We want a volume per atom of 11.503 Å³ for Mg2Zn3O5 (Imm2), within 0.040 Å³. The setting to change is the biaxial strain in the (010) plane. All runs are rigid-ion Morse calculations in LAMMPS 22 Jul 2025. The available settings are -3, -1.5, 0, +1.5 and +3 %. Runs at any other setting are not possible.

The first setting is +1.5 %. It gives 12.023 Å³. So far the result is too high. Because stretching a crystal usually gives it more volume, the next setting is −1.5 %. It gives 11.669 Å³. A straight line through the last two runs reaches the target at about −2.9 %. The nearest available setting is −3 %. It gives 11.511 Å³. The result lies within the tolerance of the target value. We stop.